## Selecting from crystals that contain titanium by maximum zone-centre phonon frequency without LO shift

Among 10 crystals that contain titanium, one with a maximum zone-centre phonon frequency without LO shift of 245.74 cm⁻¹, within 20.00 cm⁻¹, is sought. The maximum zone-centre phonon frequency without LO shift is obtained with PET-OMAD-S in UPET, one candidate per run.

The candidates and their known mean atomic mass are as follows.

```
candidate	structure	mean atomic mass (u)
HfTiGe2	Pmn2_1	93
Ti3NbSi8	Pmm2	38
Ti2NbMoN2	Imm2	52
TiO	NiAs type	32
Ti2MoCN2	P3m1	39
TiTaAl2	I4/mmm	71
TiNbSi2	Cmmm	49
TiO2	C2/m	27
TiW2	I4/mmm	139
TiAl2Ru3	P4/mmm	68
```

The candidates are crystals that contain titanium. For such crystals that contain titanium, earlier results link a higher mean atomic mass with a lower maximum zone-centre phonon frequency without LO shift in most cases. The choice relies on this link. The first calculation, for TiNbSi2, yields a maximum zone-centre phonon frequency without LO shift of 387.89 cm⁻¹. The result is too high, so the next candidate has a higher mean atomic mass: TiTaAl2, at 71 u. It gives 317.36 cm⁻¹. Joining the two most recent results by a straight line indicates a mean atomic mass of about 93 u. Among those left, HfTiGe2 (93 u) lies nearest and gives 279.97 cm⁻¹. The value exceeds the target, so the search moves to a higher mean atomic mass. TiW2, at 139 u, gives 249.42 cm⁻¹. This crystal meets the target, which ends the search.